Goal: a volume per atom of 11.18 Å³ for TiMnPb2O6 (P4/mmm), within 0.01 Å³, set by strain along [110] under uniaxial stress. All runs are LDA calculations in VASP 6.6.1. The available settings are limited to -2.4, -1.6, -0.8 and 0 %. No other values can be run.

Starting at 0 % gives 11.29 Å³. The current value is too high, and stretching a crystal usually gives it more volume. The search therefore moves to −0.8 %. The result there is 11.25 Å³.

A linear estimate from the last two runs puts the target at about −2.20 %. The run at −2.4 %, the closest setting, gives 11.18 Å³. The result lies within the tolerance, and no further runs are needed.

The following table summarizes each run in the sequence in which it was carried out.

```
strain (%)  volume per atom (Å³)
0                          11.29
−0.8                       11.25
−2.4                       11.18
```